Picking a crystal from crystals with the Heusler structure that contain platinum to match a set maximum zone-centre phonon frequency without LO shift

Problem: which of 9 crystals with the Heusler structure that contain platinum has a maximum zone-centre phonon frequency without LO shift of 138.89 cm⁻¹, within 6.00 cm⁻¹? I calculate the maximum zone-centre phonon frequency without LO shift with SevenNet-0 in SevenNet, one candidate at a time. For every candidate the mean atomic mass is known beforehand:

```
candidate  mean atomic mass (u)
GaPt2W                    160.9
Al2CoPt                    77.0
FePt2Ir                   159.6
TiNi2Pt                    90.1
BePt2Ge                   118.0
BeAgPt2                   126.8
BeGaPt2                   117.2
GaPt2Re                   161.5
BePt2Si                   106.8
```

Earlier results for crystals with the Heusler structure that contain platinum show that those with a higher mean atomic mass mostly have a lower maximum zone-centre phonon frequency without LO shift. I use this to choose the next candidate.

For BePt2Ge, my first candidate, I obtain 104.29 cm⁻¹.

Too low. I move to a lower mean atomic mass and choose BePt2Si (106.8 u), which gives 250.62 cm⁻¹.

A linear estimate from the last two results gives a mean atomic mass of about 115.4 u. The closest remaining candidate is BeGaPt2 (117.2 u), which yields 138.31 cm⁻¹.

The result is within the tolerance, so this is the crystal I wanted.